### Target volume per atom for Si4Ge3SnC2 (Cm): search over biaxial strain in the (001) plane

The aim is to find the biaxial strain in the (001) plane at which the volume per atom of Si4Ge3SnC2 (Cm) reaches 17.309 Å³, within 0.050 Å³. This is determined by calculations with r2SCAN in the unnamed code. Runs can be performed at -2, -1, 0, +1 and +2 %, and at no other setting.

Starting at 0 %, the calculation returns 17.524 Å³. It is known that stretching a crystal usually gives it more volume. As the value was too high, the search moved to −2 %, and the result was 17.031 Å³.

The linear estimate from the last two runs is about −0.9 %. The run is made at −1 %, the nearest available setting, and gives 17.275 Å³. The deviation from the target is within the tolerance. The search therefore ends.